Which of 14 crystals of space group Pm that contain tin reaches a density of states near the Fermi level of 0.40 states/eV per atom? A deviation of up to 0.02 states/eV per atom is accepted. The candidates are calculated one after the other, using r2SCAN in the unnamed code.

Known values of the volume per atom from earlier calculations are listed for all candidates.

| candidate | volume per atom (Å³) |
|---|---|
| Ni3Cu3Sn2 | 13.158 |
| Ag5PdSn2 | 18.238 |
| Ni3Pd3Sn2 | 14.363 |
| Ge5Sn3 | 27.229 |
| AlCu3Ag3Sn | 15.547 |
| Si3Sn2Pb3 | 30.757 |
| SiGe4Sn2Pb | 27.493 |
| Nb3Co3Si2GeSn | 15.468 |
| Nb3Ni3Si2GeSn | 15.624 |
| CuAg3Pd2Sn2 | 16.987 |
| Ni2CuAg3Sn2 | 15.753 |
| Ag5AuSn2 | 18.842 |
| Ni2Cu3AgSn2 | 14.245 |
| CuAg3Au2Sn2 | 18.145 |

Guide for the search: earlier results for crystals of space group Pm that contain tin. In these, the density of states near the Fermi level is mostly lower where the volume per atom is larger.

1. The first candidate is Ag5PdSn2. Its density of states near the Fermi level comes out as 0.30 states/eV per atom.
2. Too low. The next pick is Nb3Co3Si2GeSn, whose volume per atom is smaller, at 15.468 Å³. It gives 0.77 states/eV per atom.
3. The last two results define a straight line. It reaches the target near a volume per atom of 17.649 Å³. CuAg3Au2Sn2 is the nearest candidate left, at 18.145 Å³. It gives 0.26 states/eV per atom.
4. The target should lie near a volume per atom of 17.410 Å³, by a straight line through the last two results. CuAg3Pd2Sn2 has 16.987 Å³, the nearest value left. The calculation gives 0.34 states/eV per atom.
5. A straight line through the last two results puts the target at a volume per atom of about 16.118 Å³. Among those left, Ni2CuAg3Sn2 comes nearest, at 15.753 Å³. It gives 0.41 states/eV per atom.

Its value meets the target of 0.40 states/eV per atom within the tolerance. The search stops with this crystal.